The search concerned 10 crystals that contain gallium. A band gap of 1.3 eV, with a tolerance of 0.2 eV, was to be found, and the candidates were calculated one at a time at the r2SCAN level with VASP 6.6.1.

Values of formation energy from earlier calculations are collected below for all candidates.

| candidate | structure | formation energy (eV/atom) |
|---|---|---|
| GaBPN | Pmn2_1 | -0.51 |
| Hf3Ga2Cu4 | P-62m | -0.36 |
| Ga3SbAs2 | I-4m2 | -0.35 |
| GaIn3Sb3P | Amm2 | -0.25 |
| YSc8Ga2BiN12 | C2/m | -1.47 |
| Ga2PN | R3m | -0.31 |
| AlGa3InSbAs4 | Cm | -0.40 |
| GaInF6 | R-3 | -2.86 |
| YGaO3 | R3c | -2.99 |
| Ga3In3Sb2As2P2 | Pmm2 | -0.30 |

For crystals that contain gallium, it was found earlier that the band gap is mostly smaller where the formation energy is higher. This trend is used in selecting candidates.

The calculations began with YGaO3, whose band gap came out as 4.6 eV.

A result above the target was obtained, so GaBPN was selected, having a higher formation energy of -0.51 eV/atom. The calculation gave 1.2 eV.

The target of 1.3 eV is thus met within the tolerance, and the search is concluded after two runs.